Identifying, among crystals that contain sulfur, a crystal with a given density

Which of 14 crystals that contain sulfur comes to a density of 7.884 g/cm³, within 0.200 g/cm³, was determined through successive PET-OMAD-S calculations in UPET 0.3.1, one candidate per run. The mean atomic mass of each candidate is already known and is listed in the following table.

| candidate | mean atomic mass (u) |
|---|---|
| Zn2SeS (R-3m) | 60.45 |
| AgSbSeS (R3m) | 85.17 |
| NaAg2SbS4 (I-42m) | 61.09 |
| Al2TeS (P4/mmm) | 53.41 |
| CdCu2SnTe2S2 (Fmm2) | 84.69 |
| Na6Sn2S7 (C2/c) | 39.99 |
| K2S (antifluorite) | 36.75 |
| Hg2SnPbS4 (Cmmm) | 106.92 |
| PtS (P4_2/mmc) | 113.57 |
| ZnCu2PbS4 (I-4) | 65.99 |
| Zn5Se4S (R3m) | 67.48 |
| Be4SeS3 (P-43m) | 26.40 |
| Co3Ni3Sn4TeS3 (Cm) | 75.11 |
| Zr2SN2 (P6_3/mmc) | 48.50 |

Earlier results for crystals that contain sulfur show that those with a higher mean atomic mass mostly have a higher density, and this trend guided the choice.

1. The search begins with Zn5Se4S, which gives 5.160 g/cm³.
2. This is too low, so a crystal with a higher mean atomic mass is taken next: Hg2SnPbS4, with a mean atomic mass of 106.92 u. It gives 7.982 g/cm³.

This crystal is therefore the one that was sought, and the search ended there.